The task is to find the share of Ga replaced by Al that brings the density of Ga5InN6 (Cm) to 5.9 g/cm³. A deviation of up to 0.1 g/cm³ is accepted. We use PET-MAD-S 1.6 in UPET 0.3.1. The available settings are 0, 20, 60, 80 and 100 %. No others can be used.

At 0 %, the first run yields 6.3 g/cm³.

The search started from an extreme setting. That run gave a value that was too high. All remaining settings therefore lie on one side. The next choice was 20 %, which gave 5.9 g/cm³. This matches the target within the tolerance, so the search ends after two runs.